This memo reports a search among 9 crystals of space group R32 for one with a transverse speed of sound of 5.456 km/s, to within 0.100 km/s. Candidates are calculated one after another with MACE-MPA-0+D3(BJ) using MACE 0.3.16. Below are the candidates with their mean nearest-neighbour distance, obtained in earlier calculations.

```
candidate,mean nearest-neighbour distance (Å)
AlInSe3,2.58
ScGa3O6,1.95
LuYO3,2.20
ScAlO3,1.96
AlInO3,1.97
Al5GaN6,1.89
AlInS3,2.44
ScInO3,2.11
ScAl5N6,1.91
```

Among crystals of space group R32, a larger mean nearest-neighbour distance has mostly gone with a lower transverse speed of sound in earlier results, and the search uses this as a guide.

1. Starting with LuYO3 gives a transverse speed of sound of 3.065 km/s.
2. With the result too low, the search moves to Al5GaN6, whose mean nearest-neighbour distance is 1.89 Å, a smaller value. It yields 5.404 km/s.

The crystal meets the requirement, so no further candidates are checked. Total: two runs.